At which share of Sr replaced by Ba does the lattice parameter a of SrHg (CsCl type) reach 4.10 Å, within 0.01 Å? Calculations with PBEsol in Quantum ESPRESSO 7.5 can answer this. Runs were possible at a fixed set of settings only. These were 0, 33.3, 66.7 and 100 %.

The search begins at 66.7 %, with a result of 4.04 Å. That is too low. One run does not show which way to go, so we try 33.3 %. It gives 3.98 Å. The value moved away from the target. The next run is at 100 %, in the other direction. The result is 4.10 Å. That is within the tolerance, and the search ends.